The minimum direct gap of crystals of three elements: selecting a candidate with a desired value

The aim here is to identify, among 12 crystals of three elements, a crystal whose minimum direct gap equals 4.3 eV within 0.1 eV. Candidates are calculated one after another with PBEsol in the unnamed plane-wave code. The candidates, together with their formation energies from earlier calculations, are listed below.

| candidate | formation energy (eV/atom) |
|---|---|
| CsBaI3 (cubic perovskite) | −1.8113 |
| Al5In3N8 (Cm) | −0.8387 |
| ScGa5N6 (R3) | −0.7469 |
| NaHO (P2_1/m) | −1.3549 |
| HfNiSi (half-Heusler) | −0.8424 |
| Sr3Nb2O8 (R-3m) | −2.9404 |
| NbAlO4 (Pnc2) | −2.8578 |
| GaCuS2 (I-42d) | −0.6242 |
| ZnCdTe2 (Pmc2_1) | −0.3799 |
| Sc2GaN3 (P3m1) | −1.3374 |
| Mg5Zn3O8 (R3m) | −2.2405 |
| GeSn2N4 (Pm) | 0.1412 |

The choice is guided by a trend in earlier results for crystals of three elements: those with a higher formation energy mostly show a smaller minimum direct gap.

1. The first candidate is NbAlO4, for which the minimum direct gap comes out as 3.3 eV.
2. The result lies below the target. A candidate with a lower formation energy is therefore selected, namely Sr3Nb2O8, at −2.9404 eV/atom, and its calculation yields 4.3 eV.

This crystal thus satisfies the criterion, and the search ends here.